At what biaxial strain in the (100) plane does the minimum direct gap of AlGaAsP (Pmm2) come to 1.245 eV, within 0.010 eV? This is settled by calculations with Elk using PBEsol. It should be kept in mind that the available settings are limited to 0, +0.75, +1.5 and +2.25 %.

The opening run is made at 0 % and returns 1.337 eV.
A value that is too high at the very end of the range leaves only the settings on one side to be tried, and the search accordingly moved to +1.5 %, where the result was 1.243 eV.
The result is therefore close enough to the target, and the search concluded after two runs.
Between the calculated settings, exactly 1.245 eV would correspond to roughly +1.468 %.